The question is at which pressure the density of ZrPt3Si3Ge (Pm) reaches 11.11 g/cm³, to within 0.06 g/cm³. Calculations with GPAW 26.7.0 at the PBEsol level are used to answer it. Calculations are, however, available only at 0, 4, 8 and 12 GPa, so the answer must be drawn from these settings alone.

The first run, at 0 GPa, gives 10.94 g/cm³. Because pressure raises the density, a value that is too low indicates which side of the range to explore. The next run, at 8 GPa, yields 11.49 g/cm³.

Drawing a straight line through the two most recent results, one expects the target at roughly 2.5 GPa. At 4 GPa, the nearest available setting, the value is 11.23 g/cm³. Between the neighbouring settings 0 GPa and 4 GPa the result passes through the target of 11.11 g/cm³, but neither setting brings it within the tolerance. The nearest result is that of 4 GPa, namely 11.23 g/cm³. Interpolating linearly, the target would be reached at approximately 2.3 GPa.

The calculations just described are summarised, run by run and in the order performed, in the following table.

```
pressure (GPa)  density (g/cm³)
0                         10.94
8                         11.49
4                         11.23
```